This search goes through 12 crystals of space group P-4m2 that contain germanium for a Young's modulus of 62 GPa, within 6 GPa. MACE-MPA-0 calculations in MACE treat one candidate at a time. The table lists the mean nearest-neighbour distance of each candidate, taken from earlier calculations.

| candidate | mean nearest-neighbour distance (Å) |
|---|---|
| SiGe3 | 2.4299 |
| TaSi3Ge4 | 2.4234 |
| Hf4Si2GeSnO16 | 1.8097 |
| SiGeSn2 | 2.6141 |
| Mn4FeCoGe2 | 2.4799 |
| NiPd2MoGe2 | 2.5022 |
| Si3Ge | 2.3834 |
| GePb2C | 2.4638 |
| NiPd2PtGe2 | 2.4591 |
| NiPd2RuGe2 | 2.4571 |
| WGeC2 | 1.9874 |
| NbGe2Sn | 2.5918 |

The choice is guided by earlier results for crystals of space group P-4m2 that contain germanium: where the mean nearest-neighbour distance is larger, the Young's modulus is mostly lower.

1. The search starts with SiGe3, which gives 110 GPa.
2. Since the value is too high, SiGeSn2 is tried next for its larger mean nearest-neighbour distance of 2.6141 Å. It gives 63 GPa.

A match. Search finished after two runs.